Search over biaxial strain in the (010) plane for Ga8GeSnO16 (P-1). Target density: 5.65 g/cm³ within 0.01 g/cm³. Each run is a MACE-MPA-0+D3(BJ) calculation in MACE 0.3.16. The choice is limited to -3, -2, -1 and 0 %. Runs at other settings are not possible.

First setting -3 %. The value comes out as 5.74 g/cm³.

The result is too high. From physics, stretching a crystal usually lowers its density. That points to -2 % as the next setting. -2 % gives 5.69 g/cm³.

A straight line through the last two runs reaches the target at about -1.2 %. The nearest available setting is -1 %. It gives 5.65 g/cm³.

This lies within the tolerance. The search ends.

All runs are listed below in the order they were made.

| strain (%) | density (g/cm³) |
|---|---|
| -3 | 5.74 |
| -2 | 5.69 |
| -1 | 5.65 |